# Matching a set effective hole mass within crystals that contain gallium

Question: which of 10 crystals that contain gallium has an effective hole mass of 0.211 mₑ, within 0.006 mₑ? We calculate the effective hole mass with PBE+D4 in CP2K, one candidate at a time. Before these calculations, the structures had been relaxed with PBEsol.

Here is the minimum direct gap of each candidate, known from earlier calculations:

| candidate | minimum direct gap (eV) |
|---|---|
| AlGa3As3P (R3m) | 1.0 |
| Al2Ga3Sb5 (R3m) | 0.4 |
| ZnGa2Te4 (I-4) | 1.3 |
| AlGa5P4N2 (Cm) | 0.3 |
| AlGa4InAs2P4 (Cm) | 1.2 |
| AlGa2In3P6 (P31m) | 1.0 |
| ZnGa2S4 (I-4) | 2.4 |
| ZnGa2Se4 (I-4) | 1.5 |
| GaIn5P6 (P3m1) | 0.5 |
| Al2Ga3P5 (R3m) | 1.9 |

Earlier results for crystals that contain gallium show that those with a larger minimum direct gap mostly have a larger effective hole mass. That guides the choice here.

Al2Ga3Sb5 first. Its effective hole mass is 0.076 mₑ. Too low, so we go to a larger minimum direct gap: ZnGa2Te4 (1.3 eV), which gives 0.207 mₑ. That fits, so the search stops with this crystal after two runs.